I want the biaxial strain in the (111) plane at which the in-plane stress of GaCo (CsCl type) reaches 5.5 GPa, within 0.6 GPa. I calculate it with AM05 in VASP. The available settings are -1.5, -0.75, +0.75 and +1.5 %, and nothing in between.

First run, at -1.5 %: -6.4 GPa. The value so far is too low. Since more stretching needs more tensile stress, I moved to +0.75 %, which gave 3.0 GPa.

A linear estimate gives about +1.35 %. I take +1.5 %, the nearest setting, and get 5.9 GPa. This is close enough to 5.5 GPa. The search ends after three runs.